Finding the share of Mo replaced by Al at which WMoN2 (Cm) reaches a target volume per atom

The volume per atom of WMoN2 (Cm) should come to 9.86 Å³, within 0.02 Å³. Calculations in the unnamed plane-wave code with PBE show at which share of Mo replaced by Al this happens. Runs are possible only at 0, 33.3, 66.7 and 100 %.

At 33.3 %, the first result is 10.01 Å³.

The value lies above the target, and a single point gives no direction. We therefore try 66.7 % and get 9.86 Å³.

With this result inside the tolerance, the search ends. It takes two runs in all.